At which pressure does the lattice parameter c of GeSn2Pb3 (P3m1) reach 11.7421 Å, within 0.0200 Å? Runs with PBE in GPAW 26.7.0 answer this. The choice is limited to 0, 2, 4 and 6 GPa, since calculations are possible at these settings and at no others.

Starting at 2 GPa, the result is 11.5660 Å. It is known that pressure usually shortens the lattice parameters. Because the current value is too low, the next run used 0 GPa and obtained 11.7550 Å. That result is within the tolerance, and the search stops after two runs.